Task: find which of 12 crystals that contain silicon has a band gap of 1.811 eV, within 0.200 eV. The band gap is calculated for one candidate at a time, with PBEsol+D3(BJ) in SIESTA.

Known mean atomic mass for all candidates:

| candidate | mean atomic mass (u) |
|---|---|
| SiC (zinc blende) | 20.0 |
| SiGe2PbN4O2 (P1) | 46.9 |
| SiO2 (I-4m2) | 20.0 |
| In2SiGeO7 (Cm) | 40.2 |
| SrSi6N8 (Imm2) | 24.5 |
| Si3Sn3N8 (Pm) | 39.5 |
| Si5SnN8 (Pm) | 26.5 |
| SiO2 (P3_121) | 20.0 |
| MgSiO3 (Cmcm) | 20.1 |
| SnSiO4 (Pmn2_1) | 35.1 |
| SiO2 (I4_1/amd) | 20.0 |
| Mg2SiPbP4 (I-4) | 51.0 |

Earlier results on crystals that contain silicon are used here. In that group, the band gap is mostly smaller where the mean atomic mass is higher.

We start with Mg2SiPbP4. Result: 0.828 eV. Too low, so we look for a lower mean atomic mass. SiGe2PbN4O2 has 46.9 u. It gives 1.484 eV. The value falls short. A crystal with a lower mean atomic mass should help. Si3Sn3N8, at 39.5 u, gives 1.292 eV. Si3Sn3N8 breaks the rule of thumb. Its result is further from the target, so the mean atomic mass alone is not enough. The search continues. Since the value is too low, the next candidate is SnSiO4, with a lower mean atomic mass of 35.1 u. Its result is 1.725 eV. SnSiO4 gives 1.725 eV. This is within tolerance. Done in four runs.